### Adjusting biaxial strain in the (0001) plane to reach a given volume per atom in Cu (hcp)

Task: find the biaxial strain in the (0001) plane at which the volume per atom of Cu (hcp) reaches 12.74 Å³, within 0.04 Å³. Calculations with MACE-MPA-0 in MACE answer this. The answer must come from runs at 0, +1.5, +3 and +4.5 %, since these are the only settings that can be computed.

A first calculation at +3 % yields 12.53 Å³. The value is too low. Since stretching a crystal usually gives it more volume, the next run uses +4.5 %, which gives 12.76 Å³.

The result lies within the tolerance, and no further runs are needed. Exactly 12.74 Å³ corresponds to roughly +4.37 %, by interpolation between the runs.